Which biaxial strain in the (0001) plane gives LiTaO3 (R3c) a mean nearest-neighbour distance of 1.980 Å, within 0.002 Å, is the question here, and calculations with PBE in VASP settle it. Only the settings 0, +1.2, +2.4 and +3.6 % enter the calculations, so the answer must come from among them.

Starting at 0 %, we find 1.956 Å. The value so far is too low. Since stretching a crystal usually moves its atoms apart, the search moves to +1.2 %, which gives 1.967 Å. The two most recent runs define a straight line that meets the target at about +2.6 %. The run at +2.4 %, the nearest available setting, gives 1.979 Å. This is within the tolerance of the target value, so the search ends.